**Tuning the in-plane stress of ZnS (P6_3mc) by biaxial strain in the (0001) plane**

This section reports on a search for the biaxial strain in the (0001) plane at which ZnS (P6_3mc) attains an in-plane stress of -0.9 GPa, with a tolerance of 0.2 GPa. All runs use Stillinger-Weber in LAMMPS 22 Jul 2025. Runs are possible at -1.6, -0.8, +0.8 and +1.6 % and at no other settings.

The initial run was made at -1.6 % and produced -2.2 GPa. The value obtained so far is too low. Since more stretching needs more tensile stress, the next run was made at -0.8 %, which gives -0.9 GPa. This lies within the tolerance of the target, and the search is concluded after two runs.